# Searching crystals that contain tellurium for a chosen net spin moment per atom

We ask which of 14 crystals that contain tellurium has a net spin moment per atom of 1.59 μB, within 0.06 μB. The net spin moment per atom is calculated with PBE in GPAW, one candidate at a time.

As a starting point, the following table gives the mean nearest-neighbour distance of each candidate, taken from earlier calculations.

\begin{tabular}{lrr}
\hline
candidate & structure & mean nearest-neighbour distance (Å) \\
\hline
Cr5NiTe6 & P-3m1 & 2.793 \\
MnHgTe2 & P-4m2 & 2.770 \\
MnCrTe2 & R3m & 2.714 \\
FeAuTe2 & P-3m1 & 2.707 \\
Mn3HgTe4 & P-3m1 & 2.871 \\
Fe5NiTe6 & P-3m1 & 2.609 \\
Mn2CuBiTe4 & Cm & 2.710 \\
SrCoTeO2 & P4/mmm & 2.367 \\
MnCd4Te5 & Imm2 & 2.802 \\
NaMn2InTe4 & I-42m & 2.772 \\
MnTe2 & Pa-3 & 2.739 \\
CrCdTe2 & R3m & 2.744 \\
CaMn3Te4 & P-3m1 & 2.907 \\
MnZnTe2 & Cm & 2.676 \\
\hline
\end{tabular}

Earlier results for crystals that contain tellurium show that those with a larger mean nearest-neighbour distance mostly have a larger net spin moment per atom. This trend guides the choice among the candidates.

1. Starting with CrCdTe2, we obtain a net spin moment per atom of 1.00 μB.
2. As the value is too low, the next candidate should have a larger mean nearest-neighbour distance. For Mn3HgTe4, with 2.871 Å, the calculation gives 1.37 μB.
3. That falls short of the target, which points to a larger mean nearest-neighbour distance. The next candidate is CaMn3Te4 (2.907 Å), and it yields 1.62 μB.

That crystal meets the target within the tolerance, so the search concludes here, having taken three runs.